Reaching a chosen lattice parameter a in TaSnS4 (single layer) by adjusting share of S replaced by Se

For TaSnS4 (single layer), we search for the share of S replaced by Se that yields a lattice parameter a of 3.591 Å, allowing a deviation of 0.002 Å. Each trial is a calculation with SevenNet-0 in SevenNet. In answering it, we can draw only on calculations at 0, 37.5, 50, 87.5 and 100 %, the settings at which runs are possible.

The search opens with a run at 100 %, and the result is 3.691 Å. With the first setting at the end of the range giving a value that is too high, there is only one direction left in which to look. The search therefore continues with 87.5 %, which yields 3.675 Å. From the last two points, a straight line hits the target at about 22 %. Running at 37.5 %, as close as the settings allow, yields 3.588 Å. With the target enclosed by the runs at 37.5 % and 87.5 %, the next choice is 50 %, between these two settings. There the result is 3.597 Å. Between the neighbouring settings 37.5 % and 50 % the result passes the target of 3.591 Å, but neither of them lands within the tolerance. The search therefore stops here, with 37.5 % as the closest setting at 3.588 Å. Drawing a straight line between the two results, one would expect to hit the target at about 42 %.